Here the question is which of 11 crystals that contain aluminium gives a volume per atom of 12.0 Å³. A deviation of 0.5 Å³ is allowed. The volume per atom is calculated candidate by candidate, using MACE-MPA-0+D3(BJ) in MACE 0.3.16.

For each candidate, the mean atomic mass is known in advance. It is shown below.

| candidate | structure | mean atomic mass (u) |
|---|---|---|
| Al4Sb3As | P-43m | 68.5 |
| AlIn2Si3C3N3 | P31m | 34.9 |
| ScAlBi2O6 | R3m | 58.6 |
| TiTaAlO6 | P4_2nm | 39.1 |
| Al4GaP5 | R3m | 33.3 |
| CaZrAl2O6 | R32 | 28.1 |
| Al2GaInS6 | R3 | 43.1 |
| CaHfAl2O6 | R32 | 36.9 |
| Al5GaIn2O12 | P1 | 31.3 |
| AlGaCu2O4 | Pnnm | 36.0 |
| Al2SeS2 | Imm2 | 39.4 |

Earlier results cover crystals that contain aluminium. In them, the volume per atom is mostly larger where the mean atomic mass is higher. This helps decide which candidate to try. ScAlBi2O6 is calculated first. The result is 12.9 Å³. The result is above the target. A crystal with a lower mean atomic mass is needed. Al2GaInS6 has a mean atomic mass of 43.1 u, and it gives 18.4 Å³. This step went the wrong way. Al2GaInS6 was chosen for its mean atomic mass, but the result moved away. The mean atomic mass alone does not decide. The search continues. Since the result exceeds the target, the next candidate has a lower mean atomic mass. This is CaZrAl2O6 (28.1 u), which gives 9.9 Å³. Draw a straight line through the last two results. It reaches the target near a mean atomic mass of 31.8 u. The closest remaining candidate is Al5GaIn2O12, with 31.3 u. Its result is 10.9 Å³. Use a straight line through the two latest results. It suggests a mean atomic mass of about 34.8 u. The nearest candidate left is AlIn2Si3C3N3, at 34.9 u. It gives 11.7 Å³. The search ends here. This crystal is the one sought.